**Finding the biaxial strain in the (0001) plane that gives Hf3Al3C5 (P6_3/mmc) a chosen strain normal to the plane**

At which biaxial strain in the (0001) plane does the strain normal to the plane of Hf3Al3C5 (P6_3/mmc) reach 0.97 %, within 0.10 %? We answer this with calculations using PBEsol in the unnamed code. Only a fixed set of settings is available. These are -2, -1, +1 and +2 %.

The first setting tried is +2 %. It yields -1.01 %. The result so far is too low. We know that a crystal that is stretched in a plane usually gets thinner across it. So the next run uses +1 %. It gives -0.51 %. A linear estimate from the last two runs points to about -2.0 %. We take the nearest setting, -2 %. The result is 1.03 %. This value is close enough to the target. No further runs are needed.

Every run from this section appears in the following table. The rows follow the order of the runs.

```
strain (%),normal strain (%)
2,-1.01
1,-0.51
-2,1.03
```